This entry records the search for the share of Si replaced by Sn at which the shear modulus of Si (diamond) reaches 59 GPa, within 2 GPa. Each run is a PET-OMat-S calculation performed in UPET 0.3.1. Calculations are available only at the following settings: 0, 37.5, 50, 75 and 100 %.

At 100 %, the initial calculation yields 18 GPa.

At the extreme setting used first, the value was too low. This leaves only the settings on one side to be tried. The run at 50 % gives 36 GPa.

The last step moved the value in the right direction but not far enough, so the next run is made further on, at 37.5 %. It gives 38 GPa.

Although the last step brought the value closer to the target, it was insufficient, and a run at 0 %, further along, follows. It yields 60 GPa.

With this result inside the tolerance, the search is complete after four runs.

If the runs are interpolated, a value of precisely 59 GPa corresponds to a setting of approximately 1.7 %.